Here's a search through 11 crystals of space group P6_3/m for a band gap on the k-point mesh of 1.24 eV (tolerance 0.10 eV). Each band gap on the k-point mesh is a PBE+U calculation in VASP 6.6.1, done one candidate at a time. A gap below 0.1 eV counts as zero. The table below lists the formation energy of each candidate, as known from earlier calculations.

| candidate | formation energy (eV/atom) |
|---|---|
| Eu3Fe2C6 | 0.021 |
| Gd3IrRu | −0.425 |
| Mn2Se3O9 | −1.484 |
| Ba4V2O9 | −2.934 |
| Co2Te3O9 | −1.338 |
| Eu3MnFeC6 | −0.028 |
| Ca4V2O9 | −3.018 |
| Eu3FeC3 | 0.193 |
| Gd3WCl3O6 | −3.094 |
| Rb2VGe3O9 | −2.223 |
| Mn2S3O9 | −1.768 |

Among crystals of space group P6_3/m, the earlier data show formation energy and band gap on the k-point mesh mostly moving in opposite directions: a higher formation energy usually means a smaller band gap on the k-point mesh. The choice of candidates follows that. I started with Eu3Fe2C6, which gives 0.00 eV. Since the result is below the target, I picked a crystal with a lower formation energy, Co2Te3O9 with −1.338 eV/atom, and got 1.28 eV. This one meets the target of 1.24 eV, so the search ends here after two runs.